Selecting one of the crystals of two elements by its Fermi velocity

The aim is to find, among 12 crystals of two elements, a crystal whose Fermi velocity is 4.6 ×10⁵ m/s within 0.2 ×10⁵ m/s. Each candidate is calculated in turn with PBE+D3(BJ) in GPAW 26.7.0.

For each candidate, the mean nearest-neighbour distance has been calculated before. These values are summarised in the table that follows.

| candidate | structure | mean nearest-neighbour distance (Å) |
|---|---|---|
| PtPb2 | I4/mmm | 2.955 |
| Ca2P | R-3m | 2.812 |
| BiI | CsCl type | 3.445 |
| SnSb | rock salt | 3.042 |
| LaS | rock salt | 2.910 |
| IrS2 | CdI2 type | 2.362 |
| CoI2 | P4/mmm | 2.592 |
| FeTe | P4/nmm | 2.560 |
| GaSe | NiAs type | 2.741 |
| CuBr2 | P4/mmm | 2.406 |
| InSe | rock salt | 2.915 |
| TaTe2 | R3m | 2.783 |

For crystals of two elements, earlier results link the mean nearest-neighbour distance to the Fermi velocity. Those with a larger mean nearest-neighbour distance mostly have a higher Fermi velocity. The search makes use of this trend.

1. The first candidate is SnSb, with a Fermi velocity of 13.7 ×10⁵ m/s.
2. The value lies above the target. The next choice is IrS2, with a smaller mean nearest-neighbour distance of 2.362 Å. It gives 4.7 ×10⁵ m/s.

This crystal meets the target within the tolerance. The search is complete.